Target: a change in volume per atom of 2.981 %, within 0.200 %. Candidates: 8 chlorine-doped crystals. Method: PET-OMat-S in UPET 0.3.1, one candidate at a time.

The table lists the distance to the site's neighbours of each candidate from earlier calculations.

| candidate | crystal structure | defect | mean distance to neighbours (Å) |
|---|---|---|---|
| Ti3CrN4 | P4/mmm | Cl-doped, cell of 32 atoms | 2.395 |
| Cd5Te2SeS2 | R3m | Cl-doped, cell of 30 atoms | 2.964 |
| ZrHfC2 | R-3m | Cl-doped, cell of 28 atoms | 2.550 |
| IrSbS | Pmn2_1 | Cl-doped, cell of 24 atoms | 2.640 |
| Ti3NbC4 | R-3m | Cl-doped, cell of 32 atoms | 2.390 |
| SrHBr | P4/nmm | Cl-doped, cell of 48 atoms | 3.235 |
| PtS | P4_2/mmc | Cl-doped, cell of 32 atoms | 2.411 |
| GeO2 | rutile | Cl-doped, cell of 24 atoms | 2.306 |

In earlier results for chlorine-doped crystals, the distance to the site's neighbours and the change in volume per atom mostly move in opposite directions. A larger distance to the site's neighbours points to a smaller change in volume per atom. This guides the search.

We start with Cl-doped PtS. It gives 0.473 %. Below the target, so we move to a smaller distance to the site's neighbours. Cl-doped GeO2 has 2.306 Å and gives 8.057 %. The last two results give a linear estimate: a distance to the site's neighbours of about 2.376 Å. Of the candidates left, Cl-doped Ti3NbC4 is closest, at 2.390 Å. It gives 2.974 %. The search is complete. This is the crystal it was looking for.